**Looking through crystals of space group Pc for a given formation energy**

Among 12 crystals of space group Pc, which one reaches a formation energy of -0.92 eV/atom within 0.10 eV/atom? The formation energy is calculated for a single candidate at a time, using PBEsol in VASP. Earlier calculations provide the mean nearest-neighbour distance of every candidate. We collect them in the following table.

```
candidate,mean nearest-neighbour distance (Å)
Nb2AsP,2.5265
Bi4SeS,2.8123
As4SeS,2.3947
Sb4SeS,2.6953
ZrTiO4,1.9131
Pd2TeS3,2.2710
Cu3PS4,2.1543
HfWO4,2.0388
Si6GeSn4C,2.2600
ScGaInN3,2.0144
ZnAg2SiS4,2.2469
Nb4SbAsP2,2.5345
```

To choose the next candidate, we rely on a trend seen in earlier results for crystals of space group Pc: a larger mean nearest-neighbour distance mostly comes with a higher formation energy. We start with HfWO4, which gives -2.65 eV/atom. Too low, so we move to a larger mean nearest-neighbour distance and try Nb2AsP (2.5265 Å). Its result is -0.91 eV/atom. With this result inside the tolerance, the search has found its crystal after two runs.